Out of 8 films with (010) faces, which one has an ionisation energy of 5.8 eV (within 0.1 eV)? To find out, we calculated the ionisation energy for the candidates one after the other, using LDA in VASP. The geometries were relaxed first, using r2SCAN, and then kept fixed for these calculations. The table below lists the band gap of each candidate, taken from earlier calculations.

| candidate | crystal structure | film | band gap (eV) |
|---|---|---|---|
| Ge2BiSbTe5(010) | Cm | 9.1 Å | 0.2 |
| GeSnN2(010) | Ima2 | 11.5 Å | 0.6 |
| ZnCd2Te2Se(010) | Imm2 | 8.8 Å | 1.0 |
| AlGa3PN3(010) | Cm | 8.3 Å | 1.2 |
| KCSN(010) | Pbcm | 13.1 Å | 4.0 |
| YScInN3(010) | Imm2 | 9.4 Å | 1.2 |
| Ag2S3(010) | Fdd2 | 12.3 Å | 1.3 |
| BeCd4Te3Se2(010) | Cm | 8.7 Å | 1.5 |

Our choice was guided by earlier results for films with (010) faces, where those with a larger band gap mostly also have a higher ionisation energy.

The first candidate is Ge2BiSbTe5(010), and its ionisation energy comes out as 4.8 eV. This is lower than we want, so we went to Ag2S3(010), whose band gap of 1.3 eV is larger. We get 5.5 eV. From a straight line through the last two results, the target lies at a band gap of about 1.8 eV. The nearest candidate left is BeCd4Te3Se2(010), with 1.5 eV, giving 5.7 eV. That is close enough, so this is the one.